PBEsol calculations in VASP 6.6.1 are used to find the biaxial strain in the (001) plane at which MnAlCo2 (Heusler) has a magnetocrystalline anisotropy energy of -0.0159 meV/atom, to within 0.0030 meV/atom. Only the settings -1.5, -0.75, 0, +0.75 and +1.5 % are open for runs.

Run 1 at -1.5 % yields 0.0290 meV/atom.

With the first run at one end of the range and its value too high, there is only one direction left to search. -0.75 % comes next and yields 0.0152 meV/atom.

A straight line through the last two runs reaches the target at about +0.94 %. Nearest available setting: +0.75 %, giving -0.0155 meV/atom.

That lies close enough to the target of -0.0159 meV/atom, and the search stops here after three runs.